### Step by step: choosing the share of Te replaced by Se for a wanted volume per atom in Cd5HgTe3S3 (Pm)

For Cd5HgTe3S3 (Pm), we looked for the share of Te replaced by Se at which the volume per atom was 28.76 Å³, give or take 0.10 Å³. We ran PBE in GPAW at one setting after another. We restricted ourselves to 0, 33.3, 66.7 and 100 %, because no calculations could be carried out at any other setting.

We began with a run at 0 %, which gave 30.70 Å³. We had started at one end of the range, and the result there was already too high. Because no setting lay further out on that side, the search could only continue in the other direction. The next run used 66.7 % and returned 28.77 Å³. That result fell within the tolerance of the target, and we ended the search after two runs.